## Which pressure gives Ti2SiGe (Pmmm) the wanted lattice parameter b

For Ti2SiGe (Pmmm), we look for the pressure at which the lattice parameter b equals 3.7369 Å to within 0.0030 Å. Each run uses r2SCAN in the unnamed code. We can run the calculation at 0, 5, 10 and 20 GPa, but not at any other setting.

The first run, at 5 GPa, gives 3.7565 Å. So far the result is too high. It is known that pressure usually shortens the lattice parameters. This points to 20 GPa as the next setting, which yields 3.7088 Å. Drawing a straight line through the last two points gives about 11.2 GPa. The nearest setting we can use, 10 GPa, yields 3.7352 Å. With this, the target is met and the search is complete.